I ran PBEsol in VASP 6.6.1 to find the biaxial strain in the (001) plane at which Si3SnO8 (C2) reaches an electronic permittivity of 2.42. The tolerance was 0.01. I can only run it at 0, +1.5, +3 and +4.5 %.

The first run, at 0 %, gives 2.52.

My first run sat at the very end of the available settings. Its value came out too high. So the search can only move in one direction. I ran +1.5 % next. The result is 2.48.

Still short of the target, though in the right direction. At +3 % the result is 2.43.

That result meets the target within the tolerance. No further runs are needed.